### Finding the strain along [111] under uniaxial stress that gives InP (zinc blende) a chosen mean nearest-neighbour distance

For InP (zinc blende), the aim is a mean nearest-neighbour distance of 2.556 Å, within 0.001 Å. The strain along [111] under uniaxial stress is varied, and each setting is calculated with PET-OMat-S+D3(BJ) in UPET. The accessible settings are limited to -2, -1, 0, +1 and +2 %.

A first run at 0 % gives 2.551 Å.

So far the value is too low. The relevant fact is that stretching a crystal usually moves its atoms apart. Accordingly, +1 % is tried next. Its result is 2.554 Å.

A straight line through the last two runs reaches the target at about +1.7 %. The nearest available setting is +2 %, which gives 2.556 Å.

This lies within the tolerance of the target, and the search ends.